**Searching crystals of two elements for a target volume per atom**

Which of 12 crystals of two elements has a volume per atom of 11.85 Å³, within 0.80 Å³? The volume per atom is calculated with PBE+D4 in CP2K 2026.2, one candidate at a time. The table gives the known mean atomic mass for every candidate.

| candidate | structure | mean atomic mass (u) |
|---|---|---|
| MgH2 | rutile | 9 |
| ZnAg | R-3m | 87 |
| InN | rock salt | 64 |
| Al4Ag | I4/mmm | 43 |
| SiC | rock salt | 20 |
| CdTe | P6_3/mmc | 120 |
| CdS5 | Pmn2_1 | 45 |
| BP | wurtzite | 21 |
| InAs | zinc blende | 95 |
| CaF2 | rutile | 26 |
| ZnTe | R3m | 96 |
| CdAg2 | P6_3/mmc | 109 |

Earlier results for crystals of two elements show that those with a higher mean atomic mass mostly have a larger volume per atom. This guides the choice.

The first run, for MgH2, gives 9.99 Å³. Too low. Next is SiC, whose mean atomic mass is higher (20 u). Result: 8.07 Å³. The rule of thumb fails for SiC: its result is further from the target. Mean atomic mass does not settle it, so the search continues. Since the value fell short of the target, CdS5 was chosen for its higher mean atomic mass of 45 u. Its result was 27.56 Å³. Linear estimate from the last two results: mean atomic mass about 25 u. Closest remaining: CaF2 at 26 u, result 16.47 Å³. A linear estimate places the target near a mean atomic mass of 18 u. Of the remaining candidates, BP (21 u) is closest and yields 11.36 Å³. This matches 11.85 Å³ within the tolerance, so this crystal is the one looked for.